### Which of the films that contain selenium has the minimum direct gap we need

This search covers 9 films that contain selenium and looks for a minimum direct gap of 2.868 eV within 0.070 eV, using PBEsol as implemented in VASP for one candidate after another.

Earlier calculations give the mean nearest-neighbour distance for each candidate, as listed below.

| candidate | crystal structure | film | mean nearest-neighbour distance (Å) |
|---|---|---|---|
| Mg4TeSeS2(11-20) | P3m1 | 4.2 Å | 2.433 |
| Cd2Hg3Te4Se(100) | Imm2 | 4.6 Å | 2.687 |
| Mg2Zn3Se2S3(11-20) | R3m | 3.9 Å | 2.318 |
| BaSeO3(010) | P2_1/m | 5.6 Å | 1.882 |
| LiInSe2(010) | Pna2_1 | 4.2 Å | 2.482 |
| MgSe(10-10) | wurtzite | 7.3 Å | 2.497 |
| Ag2Se(010) | Cmcm | 7.8 Å | 2.502 |
| CsInSe3(100) | P2_1/c | 8.0 Å | 2.716 |
| Cd3Hg3TeSe2S3(10-10) | P31m | 6.4 Å | 2.516 |

For films that contain selenium, earlier results show a minimum direct gap that is mostly smaller where the mean nearest-neighbour distance is larger. We let this guide which candidate to try. We begin with Ag2Se(010) and obtain 1.082 eV. Since we fell short, we look for a smaller mean nearest-neighbour distance. BaSeO3(010), at 1.882 Å, gives 4.458 eV. Above target, so we go to Mg2Zn3Se2S3(11-20), whose mean nearest-neighbour distance is larger at 2.318 Å. Result: 2.915 eV. The result lies within the tolerance, so this crystal is the one we wanted.